Calculations with r2SCAN in VASP 6.6.1 serve to locate the biaxial strain in the (0001) plane at which AlBiO3 (R3m) reaches a strain normal to the plane of -0.24 %, within 0.06 %. Runs are possible at -2.4, -1.2, +1.2 and +2.4 % only, so the answer has to be one of these settings.

A first run is made at -1.2 % and gives 0.32 %. With the value too high, the choice of the next setting follows from the fact that a crystal that is stretched in a plane usually gets thinner across it. It is +1.2 %, with a result of -0.27 %.

Here the target of -0.24 % is met within the tolerance, after two runs in total. Interpolation between the runs puts the setting for exactly -0.24 % at about +1.08 %.